### Finding the biaxial strain in the (0001) plane at which V2Sn3Se2S8 (P3m1) reaches a chosen maximum atomic spin moment

This part asks at which biaxial strain in the (0001) plane the maximum atomic spin moment of V2Sn3Se2S8 (P3m1) comes to 1.208 μB, with a tolerance of 0.010 μB. To answer this, calculations were run with PBE+D3(BJ) in VASP 6.6.1. Only a fixed set of settings is available for the runs, namely -3, -1.5, 0, +1.5 and +3 %.

At 0 %, the first calculation gives 1.230 μB. This is higher than the target. To see which direction helps, a second run is made at -3 %, with a result of 1.160 μB. From the last two runs, a straight line would reach the target near -0.9 %. Since the nearest available setting is -1.5 %, the next run uses it and gives 1.179 μB. No setting gives a result within the tolerance. The settings -1.5 % and 0 % are next to each other, and the target of 1.208 μB falls between their results. Of the two, 0 % comes closest with 1.230 μB, and a linear interpolation places the target at roughly -0.6 %.

The following table gathers every run from this section, listed in the order they were made.

| strain (%) | max. spin moment of an atom (μB) |
|---|---|
| 0 | 1.230 |
| -3 | 1.160 |
| -1.5 | 1.179 |